The biaxial strain in the (110) plane at which CdCu2GeTe4 (I-4) reaches a given volume per atom

The runs below search for the biaxial strain in the (110) plane that gives CdCu2GeTe4 (I-4) a volume per atom of 29.89 Å³, allowing 0.04 Å³ either way. They were done with PBE in the unnamed plane-wave code. The settings covered by the runs are -0.75, 0, +0.75 and +1.5 %. No other settings can be checked with this data.

The search starts at 0 %, where the result is 29.65 Å³. At this point the value is too low. The search continues on the side given by the fact that stretching a crystal usually gives it more volume, which leads to +1.5 % and a result of 30.17 Å³. Following a straight line through the two most recent runs, the target would be met at roughly +0.69 %. At +0.75 %, the nearest setting, the result is 29.92 Å³. The result is within the tolerance, so the search stops here.